The runs below seek the strain along [100] under uniaxial stress at which SrCa2F6 (I4/mmm) has a band gap of 6.965 eV, within 0.004 eV. All of them were carried out with PBEsol in GPAW 26.7.0. Because runs are possible only at -1.5, 0, +1.5 and +3 %, any setting outside this list lies beyond what the data set can address.

The initial run is made at -1.5 % and gives 6.976 eV. The search began at one end of the settings, where the result turned out too high. Only one direction was left open after that, and the following run, at +1.5 %, gave 6.930 eV.

Since the target falls between the values obtained at -1.5 % and +1.5 %, a run is made at 0 %, which lies between those settings. It gives 6.967 eV. With this the search was complete, since the result is within the tolerance.